## Finding the share of Si replaced by Ge that gives SiO2 (P4_12_12) a chosen maximum zone-centre vibration frequency

My aim was to find the share of Si replaced by Ge for which the maximum zone-centre vibration frequency of SiO2 (P4_12_12) comes to 1182.4 cm⁻¹ with an accuracy of 9.0 cm⁻¹. I did this with PBEsol in VASP 6.6.1. I could only run the calculations at 0, 25, 50, 75 and 100 %.

For a starting point I chose 50 %. This gave 1094.1 cm⁻¹. The value was below the target, but with only one run I did not know in which direction to change the setting. I therefore tried 75 % next and got 1045.1 cm⁻¹.

I drew a straight line through my last two results, which crosses the target near 5 %. The nearest setting available was 0 %, giving 1184.6 cm⁻¹. Since this lies within the tolerance, I took it as the final result and stopped.